Screening crystals that contain titanium for a given volume per atom

Target: volume per atom = 18.19 Å³ ± 0.40 Å³. Candidates: 10 crystals that contain titanium. Method: PBE in VASP, one candidate per run. The following table gives the known mean atomic mass of all candidates.

\begin{tabular}{lrr}
\hline
candidate & structure & mean atomic mass (u) \\
\hline
Ti2Si3 & P-3m1 & 36.00 \\
TiPbO4 & Cmc2\_1 & 53.18 \\
TiB5 & F-43m & 16.99 \\
Hf3TiO3 & R-3m & 90.19 \\
Ti2TeS & Pmma & 63.85 \\
TiAl & P6/mmm & 37.42 \\
Ti4H & P4mm & 38.50 \\
TiTe3Se & Pm-3m & 101.93 \\
Ti3Pd2Si & P6/mmm & 64.09 \\
TiPdSe2 & P3m1 & 78.06 \\
\hline
\end{tabular}

For crystals that contain titanium, earlier results indicate that the volume per atom is mostly larger where the mean atomic mass is higher. The search uses this as a guide.

1. The first candidate is Ti2TeS, with a volume per atom of 22.56 Å³.
2. Too high. Next: Ti4H, with a lower mean atomic mass (38.50 u). Result: 19.47 Å³.
3. A straight line through the last two results puts the target at a mean atomic mass of about 28.00 u. Of the crystals left, Ti2Si3 comes nearest, with 36.00 u, and gives 16.29 Å³.
4. Too low. Next: TiAl, with a higher mean atomic mass (37.42 u). Result: 18.20 Å³.

With this result the crystal matches the target of 18.19 Å³ within the tolerance, and the search stops.